One of 14 crystals that contain indium is wanted whose maximum zone-centre phonon frequency without LO shift is 309 cm⁻¹ within 10 cm⁻¹. The maximum zone-centre phonon frequency without LO shift comes from PET-MAD-S 1.6 runs in UPET 0.3.1, one crystal per run.

The volume per atom of each candidate is known from earlier calculations:

| candidate | structure | volume per atom (Å³) |
|---|---|---|
| ScInN2 | I-42d | 15.107 |
| In2Ag2SeS3 | C2 | 25.347 |
| BeInAs | P6_3/mmc | 21.210 |
| LiY6In | P-6m2 | 29.006 |
| In5As2P2N | R3m | 24.518 |
| AlGaIn2Bi2As2 | Pmm2 | 30.086 |
| Al2Ga5InAs8 | Cm | 23.541 |
| NaY2Zn8In | Pmm2 | 18.625 |
| AlInAsN | Pmm2 | 18.272 |
| Al2InAsP2 | Imm2 | 22.945 |
| Ga5In3Sb8 | P3m1 | 31.197 |
| GaIn6Sb7 | R3m | 34.130 |
| In6PN5 | P3m1 | 16.960 |
| Cs3RbLi2In2Br12 | R3m | 32.683 |

Earlier results for crystals that contain indium show that those with a larger volume per atom mostly have a lower maximum zone-centre phonon frequency without LO shift. This guides the choice of candidates.

The calculation for Ga5In3Sb8, the first candidate, yields 218 cm⁻¹. The value falls short of the target, so the next candidate has a smaller volume per atom. LiY6In, at 29.006 Å³, gives 294 cm⁻¹. The result is below the target. We move to a smaller volume per atom and take In2Ag2SeS3 (25.347 Å³), which gives 308 cm⁻¹. This crystal is the one sought, and the search ends here.